Which of 12 crystals that contain magnesium has a mean nearest-neighbour distance of 2.075 Å, within 0.030 Å? We calculate the mean nearest-neighbour distance for one candidate at a time, using PBEsol in VASP 6.6.1. The table below gives the mean atomic mass of each candidate, which is known in advance.

```
candidate              mean atomic mass (u)
Mg4Ag4Bi3Sb (P-43m)                     106
Mg5PbSe3S3 (Cm)                          55
MgGeSbAs (I2_12_12_1)                    73
Mg3ZnC4N8 (R-3m)                         19
MgNi3O4 (Pm-3m)                          33
Mg2Cd2HgSe5 (R3m)                        87
Mg2Cu2CO (R3m)                           34
MgSiAs2 (I-42d)                          51
Ba2Mg4PbSb3 (P-4m2)                      94
Mg2ZnAl3Sb3Te3 (Cm)                      79
Mg6CdTe4Se3 (R3m)                        72
MgZn7Te8 (Pm)                            94
```

For crystals that contain magnesium, earlier results suggest a pattern. Where the mean atomic mass is higher, the mean nearest-neighbour distance is mostly larger as well. We let this guide the search.

1. The search opens with Mg6CdTe4Se3, whose mean nearest-neighbour distance turns out to be 2.667 Å.
2. That is too high, so next we pick a crystal with a lower mean atomic mass: MgNi3O4, at 33 u. It gives 2.067 Å.

This is within the tolerance of the target, so this crystal is the one we were looking for.